Search among crystals of space group Immm for a given band gap

The question is which of 11 crystals of space group Immm reaches a band gap of 4.047 eV, within 0.100 eV. Each candidate is calculated in turn, with HSE06@PBE in GPAW. These calculations start from structures relaxed with another method, PBEsol.

The table gives the known mean atomic mass of each candidate.

```
candidate      mean atomic mass (u)
BaSr4O5                          57
SnPbBr2O                        100
Li3BrCl2                         29
AlGa2N3                          35
ZnCd2F6                          45
Hf3SiO8                          58
CaHf4Zn2SnO12                    60
Hf3GeO8                          61
Si3SnO8                          28
SiGe3O8                          31
Hf3SnO8                          65
```

The choice uses a trend seen before in crystals of space group Immm. Crystals of this kind with a higher mean atomic mass mostly have a smaller band gap.

1. The search starts with Si3SnO8. Result: 5.583 eV.
2. This is too high. The next choice is BaSr4O5, whose mean atomic mass is higher, at 57 u. It gives 4.100 eV.

This is the crystal we were looking for. No further candidate is needed.